We search 13 crystals that contain gallium for a transverse speed of sound of 1.67 km/s, within 0.08 km/s, calculating one candidate at a time with MACE-MPA-0 in MACE 0.3.16.

Previous calculations supply the mean nearest-neighbour distance for all candidates, which the table shows.

```
candidate    structure  mean nearest-neighbour distance (Å)
ScTaGa2Pd2      Pmc2_1                                 2.60
GaIn4Sb4N           Cm                                 2.52
GaBP2              R3m                                 2.08
AlGaSbP           P3m1                                 2.48
Ga5P4N             R3m                                 2.26
Ga3In2P5           R3m                                 2.44
Al3Ga3In2N8        P-4                                 1.96
TaVBe2Ga2        P-6m2                                 2.36
GaInCu2O4        P-6m2                                 1.93
NaGa6Pd         P4/mmm                                 2.66
GaCo3Ge2        P6/mmm                                 2.42
GaNi7P2         I4/mmm                                 2.30
Y2ScGaN4           R3m                                 2.31
```

Earlier results for crystals that contain gallium show that those with a larger mean nearest-neighbour distance mostly have a lower transverse speed of sound. We use this to guide the choice.

The first candidate is Y2ScGaN4. It gives 3.77 km/s. Since the value lies above the target, we move to a larger mean nearest-neighbour distance and take NaGa6Pd, at 2.66 Å. It yields 1.67 km/s. This is the crystal we are looking for, so the search stops here.